Which strain along [001] under uniaxial stress gives IrO2 (rutile) a uniaxial stress of 9.9 GPa within 1.0 GPa? Runs with PET-OMAD-S in UPET 0.3.1 answer this. Of all settings, only -2, -1, +1 and +2 % can be used for runs.

First run at −2 % gives −9.2 GPa. +1 % comes next, because the value is too low and more stretching needs more tensile stress. It yields 5.1 GPa. By a straight line through the last two runs, the target lies at about +2.0 %. Run at +2 %, the nearest available: 10.0 GPa. That matches 9.9 GPa within tolerance, and the search stops here, after three runs.